## Searching crystals of four elements for a target formation energy

We are looking for a crystal among 9 crystals of four elements whose formation energy is -1.449 eV/atom, give or take 0.050 eV/atom. Each candidate is calculated separately with PBEsol in VASP.

Each candidate comes with a known mean atomic mass, listed below.

```
candidate   structure  mean atomic mass (u)
KLiMn2O4         Pmm2                  27.5
Ti4BS2N         P-3m1                  35.1
HfW3Si6Ge2         Cm                  87.0
Al2GaB2P5         R3m                  30.0
TaSn2BiO6      P4/mmm                  72.3
MnCo2Ni2W5     P4/mmm                 120.9
TaWTe3S            Pm                 129.9
ZrHfPb2Se6         Cm                 115.8
PdPt3Te7Se         P1                 138.7
```

Earlier results for crystals of four elements show that those with a higher mean atomic mass mostly have a higher formation energy. We use this to guide the choice. The search begins with PdPt3Te7Se. Its formation energy is -0.298 eV/atom. Since the result is too high, the next candidate should have a lower mean atomic mass. We take TaSn2BiO6 (72.3 u) and get -1.454 eV/atom. Its value is close enough to -1.449 eV/atom, which makes it the crystal we wanted. The search took two runs.